### Search among crystals that contain strontium for a specified formation energy

The aim is to identify, among 8 crystals that contain strontium, one whose formation energy equals -2.913 eV/atom within 0.040 eV/atom. Each candidate is calculated separately in VASP using optPBE-vdW. The table below shows the mean nearest-neighbour distance of each candidate, as obtained in earlier calculations.

| candidate | mean nearest-neighbour distance (Å) |
|---|---|
| SrCuO2 (P4/mmm) | 2.15 |
| SrAgO2 (P4/mmm) | 2.27 |
| SrCa2Te3 (C2/m) | 3.22 |
| SrAuO2 (P4/mmm) | 2.29 |
| SrSiO3 (cubic perovskite) | 2.00 |
| SrCa2Te3 (C2/c) | 3.21 |
| Ba3SrCu4O8 (Cm) | 2.08 |
| Sr2ScBiO6 (R-3) | 2.20 |

For crystals that contain strontium, previous results show a tendency for the formation energy to be higher where the mean nearest-neighbour distance is larger. This is used to guide the search.

The search begins with SrCuO2, for which the calculated formation energy is -1.947 eV/atom. With the value too high, SrSiO3 is chosen next for its smaller mean nearest-neighbour distance of 2.00 Å. The calculation returns -2.932 eV/atom. The result is within the tolerance, and the search ends with this crystal.